Target: a minimum direct gap of 3.8 eV within 0.1 eV, among 10 crystals of space group I-4m2. Each candidate was calculated individually with r2SCAN using VASP. Earlier calculations give the following values of the volume per atom for the candidates.

| candidate | volume per atom (Å³) |
|---|---|
| Al3As2N | 17.7 |
| LiLaV2O7 | 11.7 |
| Ga2BP3 | 17.1 |
| LiLaNb2O7 | 13.4 |
| AlB2As3 | 16.6 |
| LiLaTa2O7 | 13.5 |
| ScNbSiGeO8 | 10.8 |
| Al2BN3 | 8.8 |
| In2BP3 | 20.4 |
| Al2InAsP2 | 22.9 |

Among crystals of space group I-4m2, a larger volume per atom has mostly gone with a smaller minimum direct gap in earlier results, and the selection was made accordingly.

The calculation for LiLaTa2O7, taken first, yields 3.0 eV. This is below the target, so a crystal with a smaller volume per atom was chosen next: ScNbSiGeO8, whose volume per atom is 10.8 Å³. It gives 3.8 eV. The result matches the target of 3.8 eV within the tolerance, so this is the crystal sought.